Calculations with HSE12s in the unnamed plane-wave code are used to find a suitable strain along [100] under uniaxial stress for Sn (I4_1/amd). The target is a density of 7.288 g/cm³. The tolerance is 0.004 g/cm³. Calculations are restricted to the settings -3.6, -2.4, -1.2 and 0 %.

Run one uses 0 %. It yields 7.217 g/cm³. The value so far is too low. Since stretching a crystal usually lowers its density, the next setting is taken from the side this points to. That setting is -2.4 %. It gives 7.288 g/cm³. This value lies within the tolerance. The search is complete after two runs.